Among 10 crystals of four elements, one with a shear modulus of 60.62 GPa, within 2.00 GPa, is sought. Candidates are calculated one at a time with MACE-MPA-0 in MACE. The table below lists the volume per atom of every candidate, taken from earlier calculations.

| candidate | structure | volume per atom (Å³) |
|---|---|---|
| La3BiCl4O4 | I4mm | 19.8 |
| Ga5Sb2AsN2 | C2 | 20.0 |
| HfCoSiGe | Pm | 15.8 |
| HfCoNiSi2 | Cccm | 13.6 |
| LaGaInCo | Cmmm | 22.0 |
| AlGa2Sb2As | P3m1 | 27.4 |
| ScZrAg5Hg | Amm2 | 19.3 |
| Al3SbAsP | Pmm2 | 24.2 |
| Y4Hf3SnO14 | R-3m | 13.2 |
| Ba3HfSnO7 | I4mm | 16.1 |

Among crystals of four elements, a larger volume per atom has mostly come with a lower shear modulus in earlier results, which guides the selection. The search starts with Y4Hf3SnO14, which gives 98.24 GPa. Since the result lies above the target, the next candidate should have a larger volume per atom. The choice is Ga5Sb2AsN2 (20.0 Å³), giving 25.15 GPa. The last two results, joined by a straight line, point to a volume per atom of about 16.7 Å³. Of the remaining crystals, Ba3HfSnO7, with 16.1 Å³, is closest and gives 63.92 GPa. Since the result is too high, ScZrAg5Hg is taken next, with its larger volume per atom of 19.3 Å³. It gives 29.62 GPa. After four runs, the search closes without a match. The guiding rule and the data gathered point to a volume per atom between 16.1 Å³ and 19.3 Å³, but none of the remaining candidates lies there. The nearest value obtained was that of Ba3HfSnO7, at 63.92 GPa.